# On the thickness of a film with (110) faces required for a given mean nearest-neighbour distance in BP (zinc blende)

This page records a search for the thickness of a film with (110) faces that brings the mean nearest-neighbour distance of BP (zinc blende) to 1.9548 Å (tolerance 0.0020 Å), using PET-OMat-S as implemented in UPET 0.3.1. The setting may take the values 6.4, 11.2, 16 and 20.8 Å and no others.

A first calculation at 6.4 Å gives a value of 1.9186 Å. With the first run at the outermost setting and its value too low, only settings on the opposite side are left to consider. The next run, at 11.2 Å, gives 1.9408 Å. The previous step approached the target without reaching it. A run further along, at 16 Å, gives 1.9492 Å. Since the last change was in the correct direction but insufficient, 20.8 Å is tried next and yields 1.9535 Å. This agrees with the target of 1.9548 Å within the tolerance, and the search ends after four runs.